The task is to find the share of Sb replaced by As at which Al3GaSb4 (P-43m) has a volume per atom of 24.5 Å³, within 0.3 Å³, using PET-MAD-S 1.6 in UPET. Calculations are available only at the following settings: 0, 25, 50, 75 and 100 %.

The first run, at 0 %, gives 29.4 Å³. Because the first setting lay at the limit of the range and the value came out too high, only one side is left to search. The run at 25 % gives 27.7 Å³.

The last two runs, joined by a straight line, meet the target at about 72 %. The run at 75 %, the nearest available, gives 24.5 Å³. With this value inside the tolerance, the search is complete after three runs.